MgSiAs2 (I-42d): steering its minimum optical phonon frequency with the biaxial strain in the (001) plane

Which biaxial strain in the (001) plane brings the minimum optical phonon frequency of MgSiAs2 (I-42d) to 63.7 cm⁻¹, give or take 0.5 cm⁻¹? Runs with PBEsol in VASP settle it. The available runs cover -3, -1.5, 0, +1.5 and +3 % and nothing in between.

Starting from 0 %, the calculation gives 71.0 cm⁻¹. The value is above the target. One point gives no direction, so we try +3 % next and get 74.4 cm⁻¹. The value moved away from the target. We turn around and try -1.5 %, which gives 67.8 cm⁻¹. Drawing a straight line through the last two points puts the target near -4.3 %. The closest setting we can use is -3 %, and it yields 63.7 cm⁻¹. The value meets the target of 63.7 cm⁻¹ within the tolerance. The search is complete after four runs.

Listed below, in order of execution, are the runs that the text has just walked through.

```
strain (%)  min. optical phonon at Γ (cm⁻¹)
0                                      71.0
3                                      74.4
-1.5                                   67.8
-3                                     63.7
```